For HfNi2Si2 (I4/mmm), the strain along [001] under uniaxial stress is sought at which the transverse strain comes to -0.4 %, with a tolerance of 0.1 %. The runs are RPBE calculations performed in SIESTA 5.4.2. The available runs are restricted to -2, -1, +1 and +2 %, and no intermediate settings can be computed.

Starting at -1 %, the calculation returns 0.4 %.

The current value is too high. It is known that a crystal that is stretched in one direction usually shrinks across it. The search therefore moves to +1 %, which yields -0.4 %.

Since this is within the tolerance, the search terminates here, having required two runs.